Using PBE+D3(BJ) in VASP 6.6.1, I compute the minimum direct gap of one candidate after another among 14 crystals that contain selenium until one is at 0.81 eV to within 0.06 eV.

For each candidate I already have the mean atomic mass:

```
candidate	mean atomic mass (u)
HfPt2Se6 (C2/m)	115.8
In8Se7S (P3m1)	94.0
Bi5AsTe5Se4 (P3m1)	138.2
W2SeS3 (P2_1/m)	90.5
ScSbTe2Se (R3m)	100.2
Al6Se5S (Cm)	49.1
Y4TeSeO4 (C2/m)	62.6
Sb2TeSeS (P2/m)	96.4
Mo2TeSe3 (Pmc2_1)	92.7
Cd2SeS (P3m1)	84.0
SeO2 (Pmc2_1)	37.0
Mo2SeS3 (Pmc2_1)	61.2
ZrHfSe2S2 (C2/m)	82.0
Mo4SeS7 (P3m1)	57.3
```

For crystals that contain selenium, earlier results suggest that when the mean atomic mass is higher, the minimum direct gap is mostly smaller. That guides my next pick.

I started with W2SeS3 and got 1.33 eV.

That is too high, so next is a crystal with a higher mean atomic mass: ScSbTe2Se, at 100.2 u. It gives 0.79 eV.

That matches 0.81 eV within tolerance, so I have my crystal.